This section searches 12 crystals that contain yttrium for a formation energy of -1.2787 eV/atom within 0.1000 eV/atom, calculating one candidate after another with PBEsol in GPAW 26.7.0. For each candidate, the mean nearest-neighbour distance is available from earlier calculations. The values are these:

| candidate | structure | mean nearest-neighbour distance (Å) |
|---|---|---|
| YMgNO | P4/mmm | 2.2482 |
| KYSn2O6 | Fm-3m | 2.1743 |
| LuY3Pt4Sb4 | P-43m | 2.8073 |
| YCl3 | P6_3/m | 2.7487 |
| Y5Sn3 | P6_3/mcm | 3.0814 |
| YAu3 | Cu3Au type | 3.0303 |
| Y5Sb3 | P6_3/mcm | 3.0451 |
| LuYO3 | P6_3/mmc | 2.1711 |
| YZrPt2 | Amm2 | 2.7906 |
| Y2O3 | P-3m1 | 2.2530 |
| YTi2NbO8 | I-4 | 1.8949 |
| Y2CoAg | P4/mmm | 2.9303 |

Among crystals that contain yttrium, a larger mean nearest-neighbour distance has in earlier results mostly gone with a higher formation energy. The choice of candidates follows this rule. Starting with LuYO3, the calculated formation energy is -3.5589 eV/atom. Too low. Next: YAu3, with a larger mean nearest-neighbour distance (3.0303 Å). Result: -0.5592 eV/atom. From a straight line through the two latest results, the mean nearest-neighbour distance sought is about 2.8242 Å, so LuY3Pt4Sb4, whose mean nearest-neighbour distance of 2.8073 Å is nearest among those remaining, is calculated next. It gives -1.2187 eV/atom. The tolerance is met, and this crystal is the one looked for. The search took three runs.